Pressure required for a target lattice parameter a in ScTaGe2O6 (Fm-3m)

Search over pressure for ScTaGe2O6 (Fm-3m). Goal: lattice parameter a 7.831 Å ± 0.010 Å. Each run uses PW91 in GPAW. The available settings are limited to 0, 4, 8, 12 and 16 GPa.

Starting at 0 GPa, the calculation gives 8.045 Å.

The value is too high. Since pressure usually shortens the lattice parameters, the next setting is 4 GPa, which gives 7.983 Å.

From a straight line through the two latest results, the target is expected near 13.8 GPa. At 12 GPa, the nearest setting available, the result is 7.876 Å.

A straight line through the last two runs reaches the target at about 15.4 GPa. The nearest available setting, 16 GPa, gives 7.829 Å.

The target is 7.831 Å, and this result is within tolerance. The search ends after four runs.